For SrSe (rock salt) we ask which thickness of a film with (110) faces gives an ionisation energy of 4.616 eV within 0.020 eV. The answer comes from a series of HSE06@PBE calculations carried out in GPAW 26.7.0. Before these calculations, the structures had been relaxed with PBEsol, which is not the method used for the values here. We can only run the calculation at the following settings: 6.6, 11, 15.4 and 19.7 Å.

We start at 15.4 Å and obtain 4.712 eV.

Since the result is too high and one run gives no direction, we add a run at 11 Å. It gives 4.629 eV. This is close enough to 4.616 eV, so the search is complete after two runs.